The aim here is to find at which biaxial strain in its plane the electron affinity of Bi2Te2S (single layer) comes to 5.089 eV, within 0.030 eV. I answer this with PBE calculations in Quantum ESPRESSO. Calculations can be carried out only at the following settings: 0, +1, +2 and +4 %.

The initial calculation at 0 % resulted in 4.511 eV.

My first run, at an end of the range of settings, fell short of the target. With every remaining setting on one side of it, I continued with +1 % and obtained 4.670 eV.

From a linear estimate through the last two points, the target should lie at roughly +3.6 %. I chose +4 % as the nearest available setting, which gave 5.096 eV.

The result agrees with the target within the tolerance, and the search was complete after three runs.

The runs discussed so far are summarised below, in the order in which I made them.

| strain (%) | electron affinity (eV) |
|---|---|
| 0 | 4.511 |
| 1 | 4.670 |
| 4 | 5.096 |